We look for the pressure that brings the mean nearest-neighbour distance of PbO2 (rutile) to 2.1521 Å, to within 0.0040 Å, with LAK calculations run in VASP 6.6.1. Only 0, 1.5, 3 and 6 GPa are available as settings for the runs.

Starting point: 0 GPa, giving 2.1886 Å. The current result is too high. Because pressure usually brings the atoms closer together, the step goes to 1.5 GPa. It gives 2.1745 Å.

A linear estimate based on the last two runs gives about 3.9 GPa. The closest setting available is 3 GPa, with 2.1622 Å. Right direction, too small a step. The next run is further on, at 6 GPa, and gives 2.1413 Å. The target 2.1521 Å is bracketed by the neighbouring settings 3 GPa and 6 GPa, but neither result is close enough, so the search stops without a hit. 3 GPa is closest at 2.1622 Å. Interpolating linearly yields about 4.4 GPa.